Target band gap within a group of crystals that contain oxygen

This entry searches 15 crystals that contain oxygen for one with a band gap of 0.595 eV, within 0.080 eV. Candidates are calculated one by one with rev-vdW-DF2 in VASP.

From earlier calculations, the candidates have the following values of formation energy.

| candidate | structure | formation energy (eV/atom) |
|---|---|---|
| IrTeO | P3m1 | -0.06 |
| SrSn3O4 | Cm | -1.69 |
| BaCdTeO | Cmcm | -1.50 |
| LaScO3 | Pnma | -3.79 |
| WMoO6 | Amm2 | -2.14 |
| ZnCdH4O4 | P2/m | -1.15 |
| NbPb2SbO6 | Pmm2 | -1.81 |
| Sn8TeO7 | Cm | -1.17 |
| ZnGeO2 | Cmc2_1 | -1.32 |
| MgGeO2 | Pm | -1.92 |
| ZnCd2O3 | P4mm | -0.96 |
| MgSn3O4 | Cm | -1.59 |
| CdSnO2 | Imma | -1.14 |
| MgGeO2 | Pnma | -2.09 |
| Cu2SiSnO4 | Cm | -0.99 |

For crystals that contain oxygen, earlier results indicate that the band gap is mostly smaller where the formation energy is higher. The search uses this to decide which candidate to try. MgSn3O4 is calculated first. It gives 1.259 eV. Too high, so the search moves to a higher formation energy. Cu2SiSnO4 has -0.99 eV/atom and gives 0.000 eV. The last two results, joined by a straight line, point to a formation energy of about -1.27 eV/atom. ZnGeO2, at -1.32 eV/atom, is the closest left. It gives 1.308 eV. A straight line through the last two results puts the target at a formation energy of about -1.14 eV/atom. Of the candidates left, CdSnO2 comes nearest, with -1.14 eV/atom. It gives 0.557 eV. This is the one that was looked for, with the target of 0.595 eV met.